Candidates: 9 films that contain nickel. Target maximum atomic spin moment 0.667 μB ± 0.100 μB. One calculation per candidate, vdW-DF-C09, SIESTA. Input structures: relaxed with PBEsol. Density of states near the Fermi level for each candidate, from earlier calculations:

```
candidate        crystal structure                     film  DOS within 0.2 eV of the Fermi level (states/eV per atom)
Co3Ni2Ir(10-10)              P-3m1                    8.8 Å                                                        1.3
FeNi(001)                     C2/m                   12.8 Å                                                        0.9
NiCu(100)                     C2/m                    8.1 Å                                                        1.2
NiAu(001)                     C2/m                    8.6 Å                                                        1.3
Mn3Ni3Sn2(0001)                  –   8 Å, Ni at the surface                                                        0.9
Ni3Pd2Pt(100)                    –  13 Å, Pt at the surface                                                        1.7
Ni3CuPd2(100)                    –  13 Å, Cu at the surface                                                        1.5
NiPt(110)                   P4/mmm                    7.6 Å                                                        1.6
Mn2NiPd(110)                P4/mmm                    6.1 Å                                                        0.6
```

The choice of candidates relies on earlier results for films that contain nickel, in which a higher density of states near the Fermi level has mostly come with a smaller maximum atomic spin moment.

Mn2NiPd(110) first. Result 3.958 μB. Above target, so higher density of states near the Fermi level next: NiPt(110), density of states near the Fermi level 1.6 states/eV per atom, gives 0.728 μB. Accepted as the crystal looked for. Total: two runs.